### Which pressure gives ZrNb3Al2C2 (P3m1) the lattice parameter a we want?

Using r2SCAN in GPAW 26.7.0, I look for the pressure at which the lattice parameter a of ZrNb3Al2C2 (P3m1) equals 3.127 Å, within 0.002 Å. For this exercise, runs are possible at 0, 1.5, 3 and 6 GPa only.

My first run, at 0 GPa, gives 3.145 Å. The value so far is too high. Since pressure usually shortens the lattice parameters, I know which side to search on, and I try 3 GPa next. It gives 3.128 Å. This meets the target of 3.127 Å within the tolerance, and the search stops.